## A search for a target volume per atom of LaYAl2O6 (R32) by adjusting the biaxial strain in the (0001) plane

Using PBEsol in VASP 6.6.1, we search for the biaxial strain in the (0001) plane that gives LaYAl2O6 (R32) a volume per atom of 10.77 Å³, within 0.04 Å³. At settings other than -2.4, -1.2, 0, +1.2 and +2.4 %, no runs could be done.

A first run at 0 % results in 10.46 Å³. Up to this point the value was too low. It is known that stretching a crystal usually gives it more volume, so the search moved to +1.2 % and obtained 10.65 Å³. A linear estimate based on the last two runs points to about +2.0 %. We therefore run at +2.4 %, the closest available setting, and obtain 10.84 Å³. Settings +1.2 % and +2.4 % are neighbours, and their results bracket 10.77 Å³. Since neither result falls within the tolerance, no setting was found. The closest result, 10.84 Å³, belongs to +2.4 %. A linear estimate places the target at about +2.0 %.